## Using the biaxial strain in the (001) plane to reach a given in-plane stress for Si4Sn (I-4m2)

At what biaxial strain in the (001) plane does the in-plane stress of Si4Sn (I-4m2) reach 2.0 GPa, to within 0.2 GPa? We answer this with calculations using GFN1-xTB in tblite. The runs are restricted to -2, -1, +1 and +2 %, and no other settings can be used.

We start at +1 %, which gives 1.0 GPa. At this stage the value is too low. We know that more stretching needs more tensile stress, so we move to +2 % and obtain 2.1 GPa. As this falls within the tolerance, we stop the search, having made two runs in total. By interpolation between the runs, the setting for exactly 2.0 GPa is about +1.91 %.